The question here is which biaxial strain in the (001) plane gives MnCo2Si (Heusler) a density of 7.84 g/cm³, within 0.02 g/cm³. I calculated it with PBEsol in the unnamed plane-wave code. The only settings available for runs are -2.4, -1.2, 0, +1.2 and +2.4 %.

At +1.2 % the result is 7.68 g/cm³.

The result so far is too low. Since stretching a crystal usually lowers its density, I moved to -1.2 %, which gives 7.84 g/cm³. The target of 7.84 g/cm³ is met within the tolerance, and the search stops.